For MgZnTe2 (P3m1), the aim is an electron affinity of 3.519 eV, within 0.020 eV. The question is what thickness of a film with (11-20) faces gets there, and PBE calculations in Quantum ESPRESSO 7.5 answer it. Here the choice is restricted: a run can be set up at 6.7, 8.9, 11.2 and 13.4 Å, but nowhere else.

Starting at 8.9 Å, the calculation gives 3.420 eV.

Too low, then. To learn which way the value moves, a second calculation at 6.7 Å follows, and it yields 3.297 eV.

That move led away from the target. Turning around, a run at 11.2 Å yields 3.511 eV.

Close enough: the search is complete.